# Which isotropic strain gives NaF (rock salt) the pressure we want?

Calculations with PBEsol, run in the unnamed code, are used here to find the isotropic strain that brings the pressure of NaF (rock salt) to 3.56 GPa within 0.40 GPa. Here the choice is restricted: a run can be set up at -3, -2.5, -2, -1.5, -1, -0.5, +0.5, +2.5 and +3 %, but nowhere else.

Starting at +2.5 %, the calculation gives -3.03 GPa. The result so far is too low, and physics points the way: compressing the lattice raises the pressure. Moving accordingly to -1 % gives 1.57 GPa. The last two points, joined by a straight line, suggest about -2.51 %. Taking the nearest setting, -2.5 %, the result is 4.39 GPa. Drawing a straight line through the last two results points to roughly -2.06 %. The closest setting on offer, -2 %, yields 3.38 GPa. With that, the target of 3.56 GPa is met within the tolerance after four runs.

All the runs mentioned so far appear in the table below, listed in the order in which they were made.

| strain (%) | pressure (GPa) |
|---|---|
| 2.5 | -3.03 |
| -1 | 1.57 |
| -2.5 | 4.39 |
| -2 | 3.38 |